For CdSe (wurtzite), which thickness of a film with (10-10) faces gives an electron affinity of 4.787 eV? A result within 0.040 eV counts. We find out with vdW-DF2 in SIESTA 5.4.2. The crystal structures were relaxed beforehand with a different method, r2SCAN. Only a fixed set of settings can be run: 3.7, 7.5, 11.2 and 14.9 Å.

We start at 7.5 Å. The result is 4.597 eV. The result is too low. To see which way to go, we need a second run. At 3.7 Å we get 4.027 eV. Wrong direction. We go to the other side, to 11.2 Å, and get 4.786 eV. At 11.2 Å, the value is 4.786 eV. That meets the target of 4.787 eV. It took three runs.